We look for the biaxial strain in the (010) plane that brings the volume per atom of NbMoO5 (Amm2) to 13.66 Å³, allowing a deviation of 0.04 Å³. The runs are PBEsol calculations carried out in VASP. Calculations are available only at -1, 0, +1 and +2 %, so the answer has to be chosen from among these settings.

A first calculation at 0 % yields 13.37 Å³.

The result up to now is too low. It is known that stretching a crystal usually gives it more volume, so the setting should be changed in that sense, and we therefore try +2 %, obtaining 13.73 Å³.

The target falls between what 0 % and +2 % gave, so +1 % comes next and gives 13.55 Å³.

Although 13.66 Å³ falls between the results for the neighbouring settings +1 % and +2 %, neither of them comes within the tolerance, so the search ends without a match. Of the two, +2 % comes closest with 13.73 Å³, and interpolating linearly between them puts the target near +1.6 %.

Each run mentioned above appears once in the table that follows, in the order it was done.

| strain (%) | volume per atom (Å³) |
|---|---|
| 0 | 13.37 |
| 2 | 13.73 |
| 1 | 13.55 |